We seek the biaxial strain in the (10-10) plane at which InTlN2 (P3m1) has a mean nearest-neighbour distance of 2.2058 Å. A deviation of 0.0010 Å is accepted. The mean nearest-neighbour distance is calculated with PET-MAD-S 1.6, using UPET. Runs are possible at -1, 0, +1 and +2 %, and at no other setting.

The first run, at +1 %, gives 2.1980 Å. So far the result is too low. It is known that stretching a crystal usually moves its atoms apart. The search therefore moves to +2 %. The value there is 2.2062 Å.

This is within the tolerance. No further run is needed. If we interpolate between the runs, exactly 2.2058 Å corresponds to about +1.95 %.